Here is how I searched 13 crystals that contain selenium for a minimum direct gap of 1.614 eV, within 0.060 eV. The runs used LDA in SIESTA, one candidate at a time. Before these runs, the structures were relaxed with a different method, HSE06.

These are the known mean atomic masses of the candidates:

| candidate | structure | mean atomic mass (u) |
|---|---|---|
| Mg2CdSe3 | Cc | 66.3 |
| MgSnPbSe3 | P3m1 | 97.9 |
| MgZnSe2 | R3m | 61.9 |
| MgAl4As4Se | R3m | 51.1 |
| Li2AlGaSe4 | I-4 | 53.3 |
| SnPb4TeSe4 | R3m | 139.1 |
| Zn2Cd2SeS3 | R3m | 66.3 |
| AlGaAg2Se4 | I-4 | 78.5 |
| AlAgSe2 | I-42d | 73.2 |
| AlGaCu2Se4 | I-4 | 67.5 |
| CaAl4As4Se | R3m | 52.7 |
| Al4HgAs4Se | R3m | 68.7 |
| Mg3Hg2Se5 | I-4m2 | 86.9 |

The choice follows a trend seen for crystals that contain selenium: where the mean atomic mass is higher, the minimum direct gap is mostly smaller. The first candidate was SnPb4TeSe4. Its minimum direct gap came out at 0.277 eV. The value was too low, so the next candidate needed a lower mean atomic mass. Mg3Hg2Se5 has 86.9 u. Its result was 0.647 eV. That falls short. A crystal with a lower mean atomic mass should help, so I ran MgAl4As4Se, whose mean atomic mass is 51.1 u. It gave 1.560 eV. This one fits, so I stopped here.